**A step-by-step search among crystals of space group Cm for a target shear modulus**

In this example we search among 13 crystals of space group Cm. The goal is a shear modulus of 11 GPa, within 2 GPa. We run SevenNet-0 calculations in SevenNet, one candidate after another. Here is a table of the volume per atom for all candidates. The values come from earlier calculations.

| candidate | volume per atom (Å³) |
|---|---|
| AlGa3S6 | 19.59 |
| Al12Sb2AsP9 | 22.16 |
| Al6SbAsP4 | 22.39 |
| TaV2MoO8 | 13.37 |
| Mg2ZnCd2O5 | 14.06 |
| TaNb2Al7Cu2 | 15.51 |
| NaCo5O3F5 | 12.18 |
| Si10GeSn4C | 22.14 |
| Sc2AlGaN4 | 10.41 |
| Al3Co2Ag | 13.63 |
| CuAgSi4Sb6 | 27.97 |
| YAl3In2N6 | 13.54 |
| ScTa2GaO8 | 13.12 |

Earlier work on crystals of space group Cm gives us a hint. If the volume per atom is larger, the shear modulus is mostly lower. We follow this hint when choosing. Let us begin with Mg2ZnCd2O5. Its shear modulus is 33 GPa. The result is above what we want. We turn to AlGa3S6, which has a larger volume per atom of 19.59 Å³. Its calculation gives 25 GPa. The target is lower than this. We move to a crystal with a larger volume per atom. That is Al6SbAsP4, at 22.39 Å³. The result is 33 GPa. With Al6SbAsP4, we got further from the target. The rule of thumb did not work here. Other things besides the volume per atom matter. The search goes on. To bring the value down, the next candidate has a larger volume per atom. This is CuAgSi4Sb6 at 27.97 Å³, giving 10 GPa. Here we have found the crystal we were looking for. No more candidates need checking.